**The effective hole mass of crystals of three elements: looking for a target value**

Which of 14 crystals of three elements has an effective hole mass of 0.625 mₑ, within 0.040 mₑ? To find out, the effective hole mass was calculated for one candidate after another with LDA in FLEUR. The geometries come from an earlier relaxation with PBE.

The table below lists the minimum direct gap of each candidate, taken from earlier calculations.

| candidate | structure | minimum direct gap (eV) |
|---|---|---|
| GeSiC2 | P-4m2 | 1.8 |
| PbTiO3 | cubic perovskite | 1.6 |
| YNbO4 | P-4m2 | 2.0 |
| TiSiC2 | P3m1 | 1.0 |
| CsLuS2 | R-3m | 2.5 |
| Ba2TeO | R-3m | 1.4 |
| MgZnTe2 | P-4m2 | 1.3 |
| ScGa2N3 | P6_3mc | 2.1 |
| Sc3In2N5 | C2/m | 1.6 |
| NaLi3H4 | Pmmm | 3.2 |
| SiGe5N8 | R-3m | 2.0 |
| Hf2SnN4 | Imma | 1.5 |
| InBN2 | P3m1 | 0.8 |
| CsAgF2 | P4/mmm | 1.6 |

For crystals of three elements, earlier results suggest that a larger minimum direct gap usually goes with a larger effective hole mass. This trend helped to decide which candidate to try next. For the first candidate, InBN2, the effective hole mass is 0.381 mₑ. The value is below the target, so the next candidate has a larger minimum direct gap. This is TiSiC2 (1.0 eV), which gives 0.379 mₑ. For TiSiC2 the value went the wrong way, which shows that the minimum direct gap does not decide everything. The search carries on from here. Since the result is too low, I moved to Ba2TeO, whose minimum direct gap is larger at 1.4 eV, and this gives 0.466 mₑ. Based on a straight line through the last two results, the minimum direct gap needed is about 2.1 eV. The closest remaining candidate is ScGa2N3 (2.1 eV), giving 0.629 mₑ. As this falls within the tolerance, this crystal is the one sought, and no further crystals were examined.